Which of 11 crystals that contain silver has an elastic constant C12 of 107 GPa, within 4 GPa? The elastic constant C12 is calculated with PBE in SIESTA 5.4.2, one candidate at a time.

For every candidate, the formation energy is already available from previous calculations and is listed below.

```
candidate,formation energy (eV/atom)
FeAgAs (P4/nmm),0.086
Zn2CdAg (Heusler),0.009
Al3Ag (Cu3Au type),0.026
ZnAgPt2 (P4/mmm),-0.294
CaLiAlAg (F-43m),-0.196
NbAg3S4 (P-43m),-0.556
Li2Ag (R3m),-0.107
InAg3 (Cu3Au type),-0.027
AlAgSe2 (I-42d),-0.617
Ti3Ag (Cu3Au type),0.094
LiAgO (P4/mmm),-0.929
```

The formation energy serves as a guide here, since earlier results for crystals that contain silver show that a higher formation energy mostly comes with a higher elastic constant C12.

Starting with LiAgO, the elastic constant C12 comes out at 12 GPa. Below the target. Next is CaLiAlAg, whose formation energy is higher at −0.196 eV/atom, with a result of 36 GPa. Since that is too low, FeAgAs, with a higher formation energy of 0.086 eV/atom, is next. Result: 94 GPa. Too low, so next comes a crystal with a higher formation energy: Ti3Ag, at 0.094 eV/atom. It gives 104 GPa. Done: Ti3Ag, with 104 GPa.